**Dependence of the film height of NiPtO4 (single layer) on biaxial strain in its plane**

The aim is to find the biaxial strain in its plane at which the film height of NiPtO4 (single layer) reaches 1.840 Å, within 0.007 Å. Calculations with PBEsol in GPAW 26.7.0 are used to answer this. Because the runs were restricted to 0, +1, +2 and +4 %, intermediate settings are not considered here.

For the first run, at 0 %, the value obtained is 1.914 Å. Because the opening run at the extreme end of the range already produced a value above the target, the search could move in one direction only. At +1 % the result was 1.876 Å. A straight line through the last two runs reaches the target at about +1.9 %. The nearest available setting is +2 %, which gives 1.840 Å. The result is close enough to the target value of 1.840 Å, so the search ends after three runs.